Selection of crystals of three elements by mean nearest-neighbour distance

Among 10 crystals of three elements, one with a mean nearest-neighbour distance of 3.19 Å, within 0.04 Å, was sought. Each candidate was calculated in turn with PBE in SIESTA 5.4.2. The following table lists the mean atomic mass of each candidate, which was known before any calculation.

```
candidate	structure	mean atomic mass (u)
LaYCl6	P-6	55
NbWO4	P-42_1m	57
MgSiO3	Cm	20
MgGeN2	R3m	31
Sc5InN6	C2/m	35
Nb3MoSi4	Pm	61
ScInO3	R3c	42
Al3InN4	Pmmm	31
YCoCu	Imma	70
Cs6Br4O	R-3c	103
```

Candidates were chosen using a trend seen in earlier results for crystals of three elements, where a higher mean atomic mass mostly came with a larger mean nearest-neighbour distance.

First, MgSiO3 was calculated, giving 1.76 Å. The result was below the target, and the next candidate was chosen with a higher mean atomic mass. This was Cs6Br4O (103 u), which gave 3.18 Å. The search ended here, since this crystal was the one being looked for.